# KLaHf2O6 (Amm2): matching a target minimum direct gap by adjusting the pressure

This search asks which pressure gives KLaHf2O6 (Amm2) a minimum direct gap of 3.630 eV, within 0.007 eV. The calculations are done with PBEsol in VASP 6.6.1. Runs can be done at 0, 2, 4 and 8 GPa, but not at any setting in between or beyond.

The first run, at 0 GPa, gives 3.707 eV. The first run used the setting at one end of the range, and its value came out too high. That leaves only settings on one side, so the next run uses 4 GPa. It gives 3.647 eV.

We are getting closer but are not there yet. A run further on, at 8 GPa, gives 3.611 eV. We stop here without a hit. The results for 4 GPa and 8 GPa bracket 3.630 eV, and no setting lies between these two. Neither is within the tolerance. The closer one is 4 GPa, giving 3.647 eV, and a straight-line estimate puts the target at about 5.9 GPa.